### How the pressure was adjusted to set the lattice parameter c of Al2Ga3Sb2As3 (I-4m2)

Our goal was a lattice parameter c of 29.3933 Å, within 0.0400 Å, for Al2Ga3Sb2As3 (I-4m2). The question was which pressure gave this, and we found out by calculation with PBE in VASP. We restricted ourselves to 0, 1.5, 3 and 6 GPa, because no calculations could be carried out at any other setting.

The first run, at 0 GPa, gave 29.6184 Å. We were too high at this stage. Since pressure usually shortens the lattice parameters, we moved to 1.5 GPa, on the side that should correct this. That run gave 29.3672 Å. That result fell within the tolerance of the target, and we ended the search after two runs. Interpolating between the runs, we estimated that exactly 29.3933 Å would be reached at about 1.34 GPa.